# Tuning the density of ZnAl2O4 (spinel) through the biaxial strain in the (001) plane

The target is a density of 4.634 g/cm³ for ZnAl2O4 (spinel). A deviation of up to 0.008 g/cm³ is acceptable. We change the biaxial strain in the (001) plane and calculate with rigid-ion Morse in LAMMPS. Keep in mind that only a few settings are available. They are -2.4, -1.2, 0, +1.2 and +2.4 %.

The first run is at +2.4 %. It gives 4.597 g/cm³. The current value is too low. Here the physics helps, since stretching a crystal usually lowers its density. The next setting is therefore 0 %. It gives 4.665 g/cm³. The last two runs define a straight line. That line hits the target near +1.1 %. We run at +1.2 %, the nearest setting, and obtain 4.629 g/cm³. We have hit the target within the tolerance. The search is over.